## Finding the biaxial strain in the (001) plane at which TiAl3 (I4/mmm) reaches a set Fermi velocity

For TiAl3 (I4/mmm), find the biaxial strain in the (001) plane at which the Fermi velocity comes to 4.3 ×10⁵ m/s within 0.1 ×10⁵ m/s. Each run is a calculation with PBE in Elk 10.4.9. The crystal structures were relaxed beforehand with another method, PBEsol. Runs can be done only at -0.75, 0, +0.75 and +1.5 %.

A first calculation at -0.75 % yields 4.8 ×10⁵ m/s.

At the outermost setting the value was already too high. The remaining settings therefore all lie on one side, and 0 % comes next, giving 4.7 ×10⁵ m/s.

Right direction, too short a step: +0.75 % is tried next and gives 4.5 ×10⁵ m/s.

Drawing a straight line through the last two results puts the target at about +1.50 %, so +1.5 % is run next and gives 4.3 ×10⁵ m/s.

Here the result meets the target of 4.3 ×10⁵ m/s within the tolerance, and the search is finished.